**Share of V replaced by Mo required for a target volume per atom in VB2 (P6/mmm)**

At which share of V replaced by Mo does the volume per atom of VB2 (P6/mmm) reach 8.3 Å³, within 0.1 Å³? Calculations with PBEsol in VASP answer this. Runs are available only at 0, 33.3, 66.7 and 100 %.

The first run, at 33.3 %, gives 8.0 Å³. Too low, but the direction is not yet known, so the next run is at 66.7 %. It gives 8.3 Å³. The target of 8.3 Å³ is met within the tolerance, and the search is complete.